## Determination of the pressure at which In5Cu6Ag (P3m1) attains a prescribed volume per atom

For In5Cu6Ag (P3m1), the pressure is sought at which the volume per atom equals 17.431 Å³ within a tolerance of 0.080 Å³. The calculations are done with MACE-MPA-0 in MACE 0.3.16. A run may be performed at each of the settings 0, 2, 4 and 8 GPa, but at no other setting.

A first run is made at 0 GPa. It gives 18.459 Å³. With the value too high, the choice of the next setting follows from physics: pressure lowers the volume per atom. The run at 4 GPa gives 17.478 Å³. This is within the tolerance, and the search ends here.